**Matching a wanted maximum zone-centre phonon frequency without LO shift within a set of crystals with the Heusler structure**

This search looks among 14 crystals with the Heusler structure for one with a maximum zone-centre phonon frequency without LO shift of 141.6 cm⁻¹, within 9.0 cm⁻¹. Candidates are calculated one by one with LDA in GPAW.

For each candidate, earlier calculations provide the volume per atom. These values are given in the table.

| candidate | volume per atom (Å³) |
|---|---|
| Ti2CuMo | 14.104 |
| NaLi2P | 14.347 |
| LiGa2Pd | 13.645 |
| ScAlPd2 | 15.236 |
| HfPt2Sn | 17.322 |
| LiAl2Ir | 13.177 |
| ScInPd2 | 16.495 |
| MgZnCu2 | 12.810 |
| ScGaPd2 | 15.128 |
| Ni2AgSn | 13.611 |
| FeOs2Sn | 14.288 |
| MnCrAl2 | 12.486 |
| AlNi2Ag | 12.230 |
| LiAl2Rh | 13.116 |

Earlier results for crystals with the Heusler structure show a trend. Those with a larger volume per atom mostly have a lower maximum zone-centre phonon frequency without LO shift. We use this to guide the choice. ScAlPd2 is the first candidate. It gives 277.0 cm⁻¹. The value exceeds the target. HfPt2Sn, whose volume per atom is larger at 17.322 Å³, is calculated next. It gives 143.2 cm⁻¹. This is the crystal we were looking for. No more candidates are needed.